## Finding the biaxial strain in the (110) plane that gives MnFe2Ni9 (P4/mmm) the maximum atomic spin moment we want

At which biaxial strain in the (110) plane does MnFe2Ni9 (P4/mmm) reach a maximum atomic spin moment of 3.25 μB, within 0.01 μB? We answer that by running PBEsol calculations in VASP 6.6.1. Keep in mind that the choices are -1.5, 0, +1.5 and +3 %. We can't do a run at any other setting.

We start at 0 % and get 3.21 μB. That's too low, and from one run we can't tell which way to go, so we try +3 %. It gives 3.30 μB. The linear estimate from the last two runs puts the target at about +1.3 %. At +1.5 %, the nearest option, we get 3.25 μB. That lands inside the tolerance around the target of 3.25 μB, so we stop.